# Tuning the density of Sr3VMnO8 (R3m) by biaxial strain in the (0001) plane

This section determines the biaxial strain in the (0001) plane at which the density of Sr3VMnO8 (R3m) reaches 4.452 g/cm³, within 0.009 g/cm³. The answer is obtained from PBEsol calculations in VASP 6.6.1. The available runs are restricted to the settings 0, +1, +2 and +3 %.

At 0 %, the first run yields 4.636 g/cm³.

It is known that stretching a crystal usually lowers its density. With the present value too high, the appropriate next setting is +2 %, and it gives 4.514 g/cm³.

A linear estimate from the last two runs places the target near +3.0 %. The closest setting available, +3 %, yields 4.455 g/cm³.

With this result the target of 4.452 g/cm³ is met within the tolerance, and the search ends.